### The ionisation energy of MgTe (zinc blende) as a function of thickness of a film with (110) faces

The aim is the thickness of a film with (110) faces that brings the ionisation energy of MgTe (zinc blende) to 5.793 eV within 0.002 eV. The calculations use PBE in Quantum ESPRESSO. Calculations are available only at 6.9, 11.5, 16.1 and 20.7 Å.

At 11.5 Å, the first calculation yields 5.778 eV.

A single run leaves the direction open, and the value is below the target. We therefore calculate at 16.1 Å as well and obtain 5.793 eV.

The result meets the target of 5.793 eV within the tolerance, ending the search after two runs.